Here we have 10 films with (100) faces. We want one whose band gap is 3.39 eV, give or take 0.20 eV. The runs use LDA in CP2K 2026.2, one candidate at a time. For each candidate, earlier calculations provide the mean nearest-neighbour distance. The following table collects them.

| candidate | crystal structure | film | mean nearest-neighbour distance (Å) |
|---|---|---|---|
| CaSO4(100) | Cmcm | 7.0 Å | 1.621 |
| Al2Ni(100) | C2/m | 19.2 Å | 2.436 |
| ZrTiSi2(100) | Pmn2_1 | 5.6 Å | 2.464 |
| Sc2GeTe2Se2(100) | Imm2 | 5.6 Å | 2.585 |
| CaZnBiF(100) | P4/nmm | 6.3 Å | 2.433 |
| TlNi2S2(100) | I4/mmm | 5.6 Å | 2.276 |
| AlGaO3(100) | C2/m | 11.8 Å | 1.793 |
| ZrO2(100) | P4_2/nmc | 3.6 Å | 1.972 |
| Co2MoB4(100) | Immm | 6.0 Å | 1.889 |
| SiO2(100) | rutile | 6.4 Å | 1.717 |

The mean nearest-neighbour distance helps us here. In earlier results for films with (100) faces, crystals with a larger mean nearest-neighbour distance mostly had a smaller band gap.

We start with Co2MoB4(100). The result is 0.00 eV.

This lies below the target. So we move to a smaller mean nearest-neighbour distance. CaSO4(100) has 1.621 Å and gives 5.73 eV.

Linear estimate puts the mean nearest-neighbour distance at about 1.730 Å, so SiO2(100) (1.717 Å) is next. It gives 4.90 eV.

The value is above the target. Next comes AlGaO3(100), whose mean nearest-neighbour distance is larger at 1.793 Å. The result is 3.34 eV.

With this crystal the search is complete.